Out of 15 crystals that contain selenium, one with a volume per atom of 18.61 Å³ is sought, within 0.50 Å³. Each candidate is calculated in turn with PET-OMAD-S in UPET 0.3.1.

For each candidate, the mean atomic mass is already available:

```
candidate     structure  mean atomic mass (u)
ScPb3Se4          Pm-3m                122.80
Zn5Te3Se2            Cm                 86.76
Mg4TeSe2S            Cm                 51.85
NiSe           P4_2/mmc                 68.83
Cd4Se3S           Pm-3m                 89.83
Zn2SeS             R-3m                 60.45
ZnCd5SeS5          P3m1                 72.23
Sb4Te3Se3            Cm                110.68
Al8TeSe3O8         C2/m                 35.42
GeSe2O6          P2_1/c                 36.29
Sr4Se3O           Pm-3m                 75.42
HgSe2              Pa-3                119.51
Zn6Cd2TeSeS6         Pm                 63.50
Zn4TeSe2S          C2/m                 72.39
Mg3CdTe2Se2          Pm                 74.81
```

Among crystals that contain selenium, a higher mean atomic mass mostly goes with a larger volume per atom, according to earlier results. The search uses this as a guide.

1. The search starts with Cd4Se3S, which gives 21.71 Å³.
2. The value lies above the target, so the next candidate needs a lower mean atomic mass. Zn4TeSe2S, with 72.39 u, gives 18.96 Å³.

That matches the target of 18.61 Å³, so this is the crystal sought. The search stops here.